We go through 15 crystals that contain gallium one at a time, computing the mean nearest-neighbour distance with MACE-MPA-0+D3(BJ) in MACE 0.3.16, until one lands within 0.02 Å of 2.47 Å. We already have the mean atomic mass of each candidate, listed here:

```
candidate             mean atomic mass (u)
AlGaO3 (R3)                             29
Li4GaIn3Se8 (R3m)                       67
Na2GaH4ClO4 (P4/nmm)                    18
Al2Ga3P5 (R3m)                          42
Zn2AlGaIn2O8 (C2/m)                     42
AlGaIn3N5 (R3m)                         51
GaBSbP (P3m1)                           58
LuGa3O6 (Cm)                            48
AlGa2As2P (Imm2)                        58
KGaSnO4 (P6_3)                          42
Ga2In3As5 (Cm)                          86
Ga2SeS4 (C2/m)                          50
Ga2Se5 (C2/m)                           76
GaN (wurtzite)                          42
MgGaInO4 (R3m)                          39
```

For crystals that contain gallium, earlier results link a higher mean atomic mass to a larger mean nearest-neighbour distance in most cases. That guides which candidate comes next. MgGaInO4 goes first, with a mean nearest-neighbour distance of 2.00 Å. Since the value is too low, we try Li4GaIn3Se8, which has a higher mean atomic mass (67 u). Result: 2.46 Å. This crystal fits 2.47 Å, so the search closes after two runs.